At which biaxial strain in the (010) plane does BN (Fmm2) reach a minimum direct gap of 4.551 eV, to within 0.010 eV? This is settled by optB88-vdW calculations run in SIESTA. Available settings for the runs: -3.6, -2.4, -1.2 and 0 %, and no others.

Starting point 0 % yields 4.454 eV. Undershoot on run one, taken at the limit of the settings. Moving inward to −2.4 %, the value is 4.638 eV.

Fitting a straight line to the last pair of runs points to about −1.3 %. At −1.2 %, the nearest setting on offer, the result is 4.545 eV. This meets the tolerance. Search finished.